Let us find the pressure at which Ba2Bi2O5 (P2_1/c) reaches a band gap of 1.661 eV, to within 0.010 eV. We try settings one at a time, calculating each with SIESTA at the PBEsol level. All crystal structures were first relaxed with r2SCAN, and the calculations were then done on those structures. The available settings are limited to 0, 1.5, 3 and 4.5 GPa.

At 0 GPa, the first calculation gives 1.859 eV. We began at one end of the range and got a value above the target. The search can only continue in one direction now. Trying 1.5 GPa gives 1.752 eV. From the last two results, a straight line suggests about 2.8 GPa. So we try 3 GPa, the nearest available setting. The result is 1.692 eV. Still short of the target after a step in the right direction. We try 4.5 GPa, further on, and get 1.663 eV. We are within the tolerance now, and the search stops.